Screening crystals of space group P-3m1 for a target value of the volume per atom

From 8 crystals of space group P-3m1, a crystal is to be identified whose volume per atom is 31.5 Å³, within 0.3 Å³. The volume per atom is obtained one candidate at a time from PBE+D2 calculations in Quantum ESPRESSO.

The mean atomic mass is known for every candidate and is given in the following table.

| candidate | mean atomic mass (u) |
|---|---|
| Sc2Ge2Te5 | 97.02 |
| SbTe | 124.68 |
| NiO2 | 30.23 |
| Sc2Ge2S5 | 43.94 |
| Mg3Sb2 | 63.29 |
| MoTeSe | 100.84 |
| CuI | 95.22 |
| Sc2Ge2Se5 | 70.00 |

Among crystals of space group P-3m1, a higher mean atomic mass has in earlier results mostly gone with a larger volume per atom, and the search is guided accordingly.

The first crystal calculated is Mg3Sb2, with a result of 25.9 Å³. As the value falls short of the target, the next candidate should have a higher mean atomic mass. This is CuI, at 95.22 u, which gives 25.6 Å³. The result for CuI moved away from the target, contrary to the rule of thumb. The mean atomic mass is therefore not all that determines the result. The search continues. Since the value is too low, a candidate with a higher mean atomic mass is chosen, namely SbTe (124.68 u). The calculation gives 31.6 Å³. The search is thus complete: this crystal meets the requirement within the tolerance.